### Search over biaxial strain in the (001) plane for the mean nearest-neighbour distance of Al3GaIn2N6 (Cm)

Al3GaIn2N6 (Cm): vary biaxial strain in the (001) plane until the mean nearest-neighbour distance is 1.945 Å (tolerance 0.001 Å). Calculated with PET-OMat-S using UPET. Runs are available only at -1.5, -0.75, 0, +0.75 and +1.5 %.

First run at 0 % gives 1.954 Å. Value so far is too high. Since stretching a crystal usually moves its atoms apart, the next setting is -0.75 %, which gives 1.950 Å. Estimate by straight line: -1.69 %. Next run at -1.5 %: 1.945 Å. This is within the tolerance around the target of 1.945 Å, so the search ends here after three runs.